## A scan over the biaxial strain in the (10-10) plane to reach a wanted volume per atom for AlB2 (P6/mmm)

Our aim is a volume per atom of 8.721 Å³ for AlB2 (P6/mmm), within 0.020 Å³. The setting to vary is the biaxial strain in the (10-10) plane, and each run is an rSCAN calculation in VASP. Runs can be done at 0, +0.75, +1.5 and +2.25 %, but not at any setting in between or beyond.

A first calculation at 0 % yields 8.374 Å³. So far the value is too low. Since stretching a crystal usually gives it more volume, the next setting to try is +0.75 %, which gives 8.489 Å³. From a straight line through the two latest results, the target should be reached at about +2.26 %. Running at +2.25 %, the nearest option, gives 8.715 Å³. That meets the target of 8.721 Å³. The search is complete after three runs.